The aim is to find, among 14 crystals that contain carbon, a crystal with an elastic constant C44 of 82.9 GPa, allowing 6.0 GPa. Calculations with GFN1-xTB in tblite 0.8.0 are done for one candidate after another.

Each candidate's volume per atom is known from earlier calculations. These values are shown below.

| candidate | structure | volume per atom (Å³) |
|---|---|---|
| GeC7 | P-43m | 7.13 |
| Si3Ge3SnC | P3m1 | 20.76 |
| SiC | P-6m2 | 11.66 |
| HfTi3CN3 | R3m | 9.78 |
| Ge4SnC3 | P3m1 | 15.99 |
| Ge3C | P6_3mc | 18.58 |
| GeC | P3m1 | 12.42 |
| Ge5PbC6 | P3m1 | 13.13 |
| Si5SnC6 | R3 | 11.57 |
| NbSi3Ge3C | R3m | 18.79 |
| NbSi5C6 | P3m1 | 11.71 |
| Si3SnC4 | P3m1 | 11.75 |
| LiCdC12 | P6/mmm | 11.86 |
| Ge3C5 | P-43m | 10.36 |

Among crystals that contain carbon, a larger volume per atom has mostly gone together with a lower elastic constant C44 in earlier results, and the search makes use of this. Starting with LiCdC12, we obtain an elastic constant C44 of 1.9 GPa. Being below the target, this result leads us to GeC7, which has a smaller volume per atom of 7.13 Å³. The calculation returns 317.7 GPa. Fitting a straight line to the last two results places the target at a volume per atom of about 10.65 Å³. Among those left, Ge3C5 with 10.36 Å³ comes closest, and the calculation returns 165.0 GPa. This is too high, so a crystal with a larger volume per atom is chosen next: Si3SnC4, with a volume per atom of 11.75 Å³. It gives 88.0 GPa. That crystal meets the target within the tolerance, so the search concludes here, having taken four runs.